The strain along [1-100] under uniaxial stress required for a chosen mean nearest-neighbour distance in InN (wurtzite)

The problem is to find the strain along [1-100] under uniaxial stress at which the mean nearest-neighbour distance of InN (wurtzite) reaches 2.1608 Å, within 0.0007 Å. Calculations with PBEsol in VASP 6.6.1 are used to answer it. Calculations are available only at the following settings: -1.5, 0, +1.5 and +3 %.

The first run, at 0 %, gives 2.1572 Å. As the value found so far is too low and stretching a crystal usually moves its atoms apart, the search continues with +3 %. The result at this setting is 2.1655 Å.

Drawing a straight line through the two most recent points, we expect the target at roughly +1.3 %. The closest setting we can use is +1.5 %. It gives 2.1611 Å. The result is within the tolerance, so the target of 2.1608 Å is met and no further runs are needed.